Biaxial strain in the (001) plane as a handle on the in-plane stress of Si3GeC2 (Cc)

The goal is to find the biaxial strain in the (001) plane at which the in-plane stress for Si3GeC2 (Cc) comes to 8.39 GPa, within 1.00 GPa. I ran PBEsol calculations in GPAW at several settings. For reference, the setup only allows runs at -2.4, -1.2, +1.2 and +2.4 %.

I started at -1.2 % and got -5.07 GPa. The value so far is too low. Since more stretching needs more tensile stress, the next setting to try is +1.2 %, which gave 4.59 GPa. A straight-line fit to the last two runs points to about +2.1 %. The nearest setting is +2.4 %, with a result of 8.70 GPa. That's within the tolerance, so the search is done.

The table below gathers every run from the steps above, in chronological order.

```
strain (%)  in-plane stress (GPa)
-1.2                        -5.07
1.2                          4.59
2.4                          8.70
```